# Determination of the strain along [001] under uniaxial stress at which FeCo (Cmmm) attains a prescribed mean nearest-neighbour distance

For FeCo (Cmmm), the strain along [001] under uniaxial stress is sought at which the mean nearest-neighbour distance equals 2.452 Å within a tolerance of 0.001 Å. The calculations are done with PET-OMat-S in UPET 0.3.1. Calculations can be carried out only at the following settings: -1, -0.5, 0, +0.5 and +1 %.

The search begins at 0 %, where the result is 2.447 Å. With the value too low, the choice of the next setting follows from physics: stretching a crystal usually moves its atoms apart. The run at +1 % gives 2.458 Å.

Drawing a straight line through the last two points puts the target near +0.45 %. The next run is therefore made at +0.5 %, the nearest available setting, and gives 2.452 Å. This is within the tolerance, and the search ends here.